We have 8 crystals that contain silicon to choose from. We want one with an effective hole mass of 0.151 mₑ, give or take 0.010 mₑ. Each candidate is calculated in turn with LDA in CP2K. We did not relax the structures with the same method. That step was done with HSE06. From earlier calculations, each candidate has a known band gap. The table collects them.

```
candidate	structure	band gap (eV)
CdSiP2	I-42d	1.281
MgSiAs2	I-42d	1.435
Si3Ge4SnC8	Fmm2	1.639
MgSiSbAs	P-4	1.052
MgSiSb2	I-42d	0.916
Cd2SiSnP4	I-4	1.024
MgSiSbAs	I2_12_12_1	0.731
SiGe4Sn3C8	Fmm2	1.518
```

To choose, we use what earlier results show for crystals that contain silicon. Those with a larger band gap mostly have a larger effective hole mass as well.

First up is Si3Ge4SnC8, with an effective hole mass of 0.452 mₑ. That is too high. So next we pick a crystal with a smaller band gap: MgSiSbAs (I2_12_12_1), at 0.731 eV. It gives 0.161 mₑ. This is the crystal we were looking for.